Search over biaxial strain in the (001) plane for a target basal-plane Drude plasma energy in AlCo (CsCl type)

At which biaxial strain in the (001) plane does the basal-plane Drude plasma energy of AlCo (CsCl type) come to 3.95 eV, to within 0.01 eV? Calculations with PBEsol in the unnamed code are used to answer this. Calculations are available only at the following settings: -1.6, -0.8, +0.8 and +1.6 %.

The initial setting is +0.8 %, and the corresponding result is 4.01 eV. The result lies above the target. To establish the direction of the trend, a second run is performed at +1.6 %, with the result 4.07 eV.

The last step moved the value away from the target, so the next run is made on the other side, at -1.6 %. It gives 3.93 eV. A straight line through the last two runs reaches the target at about -1.14 %. The nearest available setting is -0.8 %, which gives 3.95 eV. This is close enough to the target of 3.95 eV to satisfy the tolerance. The search therefore ends, having required four runs.

The table that follows gathers all of the runs described above, in their original order.

```
strain (%)  basal-plane Drude plasma energy (eV)
0.8                                         4.01
1.6                                         4.07
-1.6                                        3.93
-0.8                                        3.95
```